We look for the pressure at which CsPbI3 (cubic perovskite) has a lattice parameter a of 6.069 Å, within 0.009 Å, using PBEsol in VASP. The set of possible settings is limited to 0, 0.5, 1 and 2 GPa.

The search begins with a run at 0 GPa, which gives 6.262 Å. Our value is too high. It is known that pressure usually shortens the lattice parameters. Following that, we try 1 GPa and obtain 6.155 Å. From the last two runs, a linear estimate places the target at about 1.80 GPa. At 2 GPa, the nearest available setting, we obtain 6.072 Å. That is within the tolerance, which ends the search after three runs.